## Which of the crystals of space group P2/m has the wanted Young's modulus

This search runs through 10 crystals of space group P2/m, one calculation at a time, until one has a Young's modulus of 239 GPa, within 7 GPa. All calculations use PET-OMat-S in UPET 0.3.1. Previous calculations have established the mean nearest-neighbour distance of every candidate. These values are collected in the following table.

| candidate | mean nearest-neighbour distance (Å) |
|---|---|
| CoNi2Pt | 2.573 |
| Co5Cu | 2.459 |
| NiAu3Sn4 | 2.704 |
| FeSeS | 2.290 |
| Fe2CoPd | 2.602 |
| CaY2Se4 | 2.871 |
| Fe2Ni8PdPt | 2.497 |
| Fe2CoCu | 2.517 |
| Al2NiCu | 2.552 |
| AlIn5Ni2 | 2.758 |

The choice of candidates is guided by what earlier results show for crystals of space group P2/m: a larger mean nearest-neighbour distance usually comes with a lower Young's modulus.

We start with Fe2Ni8PdPt. Its Young's modulus is 213 GPa. Too low, so we move to a smaller mean nearest-neighbour distance. The choice is Co5Cu, whose mean nearest-neighbour distance is 2.459 Å, and its result is 215 GPa. To bring the value up toward the target, we take FeSeS, with a smaller mean nearest-neighbour distance of 2.290 Å. Its result is 240 GPa. That result lies within the tolerance, which makes this crystal the one being sought. The search ends after three runs.